The search concerned SrTiO3 (P6_3/mmc): at which biaxial strain in the (0001) plane would its volume per atom be 12.78 Å³, within 0.04 Å³? It was carried out with rigid-ion Morse in LAMMPS 22 Jul 2025. No settings other than 0, +1.2, +2.4 and +3.6 % could be used for the runs.

At 0 %, the first calculation yielded 12.58 Å³. The current result was too low. As stretching a crystal usually gives it more volume, the setting was moved to +2.4 %, where the value came out at 13.05 Å³.

A linear estimate from the last two runs placed the target near +1.0 %. The run was made at the nearest available setting, +1.2 %, and gave 12.81 Å³. The result was therefore close enough to the target of 12.78 Å³, and no further runs were made.